At which biaxial strain in its plane does the density of states near the Fermi level of NbWSe3S (single layer) reach 0.83 states/eV per atom, within 0.01 states/eV per atom? Calculations with GFN1-xTB in tblite 0.8.0 answer this. We can compute the crystal only at 0, +0.8, +1.6 and +3.2 %.

At 0 %, the calculation returns 0.71 states/eV per atom. No setting lies past the first one, and that first run gives a value that is too low. The search therefore turns to the remaining side and tries +1.6 %, which produces 0.76 states/eV per atom.

A linear estimate places the target around +3.84 %. We take the nearest setting, +3.2 %, and obtain 0.83 states/eV per atom. That meets the target of 0.83 states/eV per atom within the tolerance, so no further runs are needed.

Every run mentioned so far appears in the table below, listed in the order it took place.

| strain (%) | DOS within 0.2 eV of the Fermi level (states/eV per atom) |
|---|---|
| 0 | 0.71 |
| 1.6 | 0.76 |
| 3.2 | 0.83 |